# Finding a crystal with a chosen effective electron mass among crystals that contain zirconium

Among 14 crystals that contain zirconium, one with an effective electron mass of 0.916 mₑ is wanted. Results within 0.040 mₑ count as a match. The effective electron mass comes from MS2 calculations in VASP, done for one candidate after another. The table below lists the band gap of each candidate. These values come from earlier calculations.

```
candidate,structure,band gap (eV)
Zr2HfSiO8,C2/m,2.8
Sr2ZrHfO6,C2/m,4.0
MgZrO3,P4mm,2.5
ZrO2,fluorite,3.7
Ba2ZrHfO6,Fm-3m,3.6
ZrGeO4,Pmn2_1,2.2
KLaZr2O6,I-42m,4.0
KLaZrTiO6,I-4,3.0
BaZrO3,cubic perovskite,3.5
Zr3Si5C8,P-4,0.6
ZrSi2GeO8,C2/m,3.4
BaCaZr2O6,I-42m,4.0
SrCaZr2O6,I-42m,4.1
BaZr2PbO6,P4mm,3.2
```

Earlier results for crystals that contain zirconium show a trend. Those with a larger band gap mostly have a larger effective electron mass. We use this to guide the choice.

1. The search begins with ZrO2. Its effective electron mass is 0.826 mₑ.
2. This result is too low. So the next candidate should have a larger band gap. I chose Sr2ZrHfO6, with a band gap of 4.0 eV. It gives 0.604 mₑ.
3. With Sr2ZrHfO6, the search moved in the wrong direction. This goes against the rule of thumb. Other things besides the band gap must matter. The next step follows. Since the value is too low, the search moves to a larger band gap. The next candidate is SrCaZr2O6, with 4.1 eV. It gives 0.895 mₑ.

The target of 0.916 mₑ is met within the tolerance. The search over crystals took three runs.